I ran PBE in VASP to find the biaxial strain in the (001) plane at which La2MgTiO6 (P2_1/c) reaches a mean nearest-neighbour distance of 2.049 Å. The tolerance was 0.002 Å. At the moment the only settings I can compute are -3, -1.5, 0, +1.5 and +3 %.

At 0 %, the first result is 2.076 Å. Right now the value is too high. Since stretching a crystal usually moves its atoms apart, I moved to -3 %. The value there is 2.048 Å. This one is within the tolerance. The search is finished.